Which of the crystals that contain gallium has the required elastic constant C11

Given 10 crystals that contain gallium, we look for one whose elastic constant C11 equals 165.13 GPa within 8.00 GPa, calculating candidates one by one with MACE-MPA-0+D3(BJ) in MACE 0.3.16. For each candidate, the formation energy from earlier calculations is:

| candidate | structure | formation energy (eV/atom) |
|---|---|---|
| Ga2SeS | P3m1 | -0.6580 |
| LuGaO3 | R3c | -2.9686 |
| GaCuS2 | R-3m | -0.4491 |
| Al4GaAs5 | I-4 | -0.4046 |
| YGaIn2O6 | R3 | -2.3276 |
| GaIn3Te4 | P3m1 | -0.2821 |
| AlGaS3 | R32 | -0.8935 |
| LaSc2GaO6 | R3 | -3.2949 |
| GaSb | wurtzite | -0.1169 |
| Ba2TaGaN4 | P4mm | -0.9398 |

In earlier results for crystals that contain gallium, crystals with a higher formation energy mostly have a lower elastic constant C11. This rule, which applies to crystals that contain gallium, directs the search.

A first calculation, for LaSc2GaO6, yields an elastic constant C11 of 280.22 GPa. The result exceeds the target. We therefore choose YGaIn2O6, whose formation energy is higher (-2.3276 eV/atom), and obtain 267.21 GPa. This result is too high. A crystal with a higher formation energy is tried next. That is Ba2TaGaN4, with a formation energy of -0.9398 eV/atom. It gives 161.67 GPa. This crystal is the one sought, and the search ends.